# Biaxial strain in the (001) plane at which MgZnIn4O8 (F-43m) attains the wanted density

For MgZnIn4O8 (F-43m), the biaxial strain in the (001) plane giving a density of 6.18 g/cm³ within 0.01 g/cm³ is located with PBE calculations in VASP. Only -3, -2, -1 and 0 % are supported as settings for new runs.

At -1 %, a value of 6.12 g/cm³ is obtained. It is known that stretching a crystal usually lowers its density. With the current value too low, -3 % was therefore chosen next, and 6.24 g/cm³ was obtained. A straight line through the last two runs reaches the target at about -2.0 %. The nearest available setting is -2 %, which gives 6.18 g/cm³. This is within the tolerance, and the search ends.

For reference, the runs are tabulated below in the order of execution.

| strain (%) | density (g/cm³) |
|---|---|
| -1 | 6.12 |
| -3 | 6.24 |
| -2 | 6.18 |